Which of these 11 point defects in crystals that contain aluminium has a substitution energy of 1.72 eV, within 0.10 eV? We calculate the substitution energy one candidate at a time with r2SCAN in the unnamed plane-wave code.

Earlier calculations already give the change in volume per atom of each candidate, listed below.

```
candidate      crystal structure                      defect  change in volume (%)
ScAl2In3N6                  P31m  Hg-doped, cell of 36 atoms                  0.42
Al5Mo                       R-3c  Ga-doped, cell of 48 atoms                  0.03
Zn2AlCuTe4                 I-42m  In-doped, cell of 40 atoms                  1.04
TiAl2O5                     Cmcm  Cd-doped, cell of 48 atoms                  3.47
Mg6AlSn                    P-6m2  Ag-doped, cell of 24 atoms                 -1.27
Ti2Al2RhIrRu2               I4mm  Co-doped, cell of 32 atoms                 -0.80
Al2WMo5                    P-4m2  Mn-doped, cell of 32 atoms                 -1.03
AlGa5P6                     C222  Si-doped, cell of 24 atoms                  0.73
Al4SbAs2P                  P-42m  Se-doped, cell of 64 atoms                  0.28
BaAl2Se2S2                  Cccm  As-doped, cell of 28 atoms                  0.81
Al3Cu                     P4/mmm  Cd-doped, cell of 32 atoms                  1.48
```

For point defects in crystals that contain aluminium, past results suggest that a higher substitution energy usually comes with a larger change in volume per atom. We pick candidates with that in mind. Starting with In-doped Zn2AlCuTe4, we get a substitution energy of 0.31 eV. Since we fell short, the next candidate is Cd-doped Al3Cu, whose change in volume per atom is larger at 1.48 %. It comes out at 0.82 eV. The result is below the target, so the next pick has a larger change in volume per atom. That is Cd-doped TiAl2O5, with 3.47 %, and it gives 7.91 eV. We are stopping the search at this point. Based on what we have computed and on the rule we followed, the wanted change in volume per atom lies somewhere between 1.48 % and 3.47 %. None of the candidates still untried sits in that interval. For the record, Cd-doped Al3Cu's value of 0.82 eV was the closest we got.